Here is a search problem. Which of these 13 crystals that contain hafnium has a band gap of 2.18 eV to within 0.10 eV? We answer it with GPAW 26.7.0 at the LDA level, one candidate after another. All crystal structures were first relaxed with PBEsol, and the calculations were then done on those structures.

The candidates and their known mean atomic mass are as follows.

```
candidate            mean atomic mass (u)
HfTi2Pb3O9 (Cm)                     69.32
Hf3Co3SiGe2 (P-62m)                 98.40
HfTa2C3 (Cmcm)                      96.07
ZrHfAl3C4 (P-6m2)                   44.30
ZrHf2SnO8 (Pmmm)                    57.91
Zr2HfTiO8 (Cmm2)                    44.73
HfV (WC type)                      114.72
Y2HfNb (Pmm2)                      112.30
Zr3HfO8 (Pmm2)                      48.35
Hf2GeSnO8 (Cmmm)                    56.36
ZrHfPb2O6 (I4mm)                    78.01
HfSi2SnO8 (Immm)                    40.11
Zr2HfTi5N4 (Amm2)                   54.69
```

To choose the next candidate, we use a trend from earlier results for crystals that contain hafnium: where the mean atomic mass is higher, the band gap is mostly smaller.

We start with ZrHf2SnO8, which gives 2.33 eV.

That's above the target. Next is ZrHfPb2O6, whose mean atomic mass is higher at 78.01 u, and it gives 2.11 eV.

This crystal meets the target, and we have found it after two runs.